# Search for the strain along [0001] under uniaxial stress that gives MgZnO2 (P3m1) the wanted band gap

At which strain along [0001] under uniaxial stress does the band gap of MgZnO2 (P3m1) reach 3.280 eV, within 0.007 eV? This was determined with G0W0@PBE calculations in VASP. Before these calculations, the structures had been relaxed with PBE. At 0, +1.2, +2.4 and +3.6 %, and at no other setting, runs could be performed.

A value of 3.329 eV is obtained in the first run, at +2.4 %.
Because the value is too high and one point alone gives no direction, the next run is placed at +3.6 %. It yields 3.276 eV.
This lies within the tolerance, so the search ends here.